This section looks for the share of Ge replaced by Si that brings the mean nearest-neighbour distance of Pt3Ge2 (Cmcm) to 2.5135 Å within 0.0030 Å. Each run is a PBE calculation in VASP. Calculations are limited to this set: 0, 25, 50, 75 and 100 %.

Our starting point is 0 %, with a result of 2.5901 Å.
The first run used the setting at one end of the range, and its result was already too high. That leaves only the settings on one side, so the next run uses 50 %, which gives 2.5138 Å.
This is within the tolerance of the target, so the search stops here.